Looking through films with (001) faces that contain phosphorus for a given work function

Among 10 films with (001) faces that contain phosphorus, I searched for one with a work function of 4.69 eV, within 0.03 eV. The calculations used PBEsol in the unnamed plane-wave code, one candidate per run. Earlier calculations give the mean nearest-neighbour distance of each candidate. Here they are:

\begin{tabular}{lrrr}
\hline
candidate & crystal structure & film & mean nearest-neighbour distance (Å) \\
\hline
InP(001) & rock salt & 10.9 Å & 2.682 \\
Ni5As2P8(001) & – & 14 Å, As at the surface & 2.199 \\
LuNi4P2(001) & P4\_2/mnm & 8.9 Å & 2.292 \\
RuP4(001) & P-1 & 4.7 Å & 2.222 \\
ZrVP(001) & Pnma & 3.9 Å & 2.464 \\
Mg3Cu20Hg2P10(001) & – & 9 Å, Hg at the surface & 2.297 \\
YP(001) & rock salt & 16.8 Å & 2.773 \\
NbPSe(001) & Immm & 12.4 Å & 2.507 \\
Ni5P8Se2(001) & – & 14 Å, Se at the surface & 2.214 \\
NiP2(001) & Pa-3 & 13.5 Å & 2.180 \\
\hline
\end{tabular}

Earlier results for films with (001) faces that contain phosphorus show that those with a larger mean nearest-neighbour distance mostly have a smaller work function. I used that to choose among the candidates. NbPSe(001) came first. Its work function is 4.94 eV. The value is too high. Next came InP(001), with a larger mean nearest-neighbour distance of 2.682 Å. That gives 4.67 eV. That settles it, after two runs in total.